## Formation energy of crystals of space group P4mm: locating a target value

Problem: which of 12 crystals of space group P4mm has a formation energy of -0.3990 eV/atom, within 0.0700 eV/atom? The formation energy is calculated with LDA in CP2K 2026.2, one candidate at a time. From earlier calculations, the volume per atom of every candidate is known. The values are:

| candidate | volume per atom (Å³) |
|---|---|
| ScInPI | 28.6 |
| Cd8Te2Se3S3 | 22.5 |
| CoAsO3 | 10.0 |
| CaZnSnO3 | 14.8 |
| Rb2Ca2SbAs | 35.4 |
| AlInPI | 25.9 |
| In2SbP | 24.4 |
| CdSnO2 | 16.2 |
| Sn2TeSe | 26.0 |
| AlCuO2 | 10.1 |
| CoSbO3 | 10.7 |
| CoBiO3 | 11.0 |

Among crystals of space group P4mm, a larger volume per atom has mostly gone with a higher formation energy in earlier results. The search uses this as a guide.

1. First candidate: CdSnO2, with -1.0602 eV/atom.
2. Since the value is below the target, we move to a larger volume per atom and take AlInPI, whose volume per atom is 25.9 Å³. The result is -0.1381 eV/atom.
3. A line through the last two points meets the target at a volume per atom of about 23.2 Å³. Cd8Te2Se3S3, with 22.5 Å³, lies closest and yields -0.4178 eV/atom.

This crystal meets the target -0.3990 eV/atom within the tolerance, so it is the one sought. The search ends after three runs.